The question is at which thickness of a film with (11-20) faces the ionisation energy of LiBC (P6_3/mmc) reaches 4.598 eV. A tolerance of 0.040 eV is allowed. Calculations with PBE in Quantum ESPRESSO 7.5 answer it. We can run the calculation at 4.1, 5.5, 6.9 and 8.2 Å, and at no other setting.

First run: at 6.9 Å, the value is 4.473 eV.

The value lies below the target. The direction is not yet known. So we try 8.2 Å, which gives 4.581 eV.

This matches the target of 4.598 eV within the tolerance. The search ends after two runs.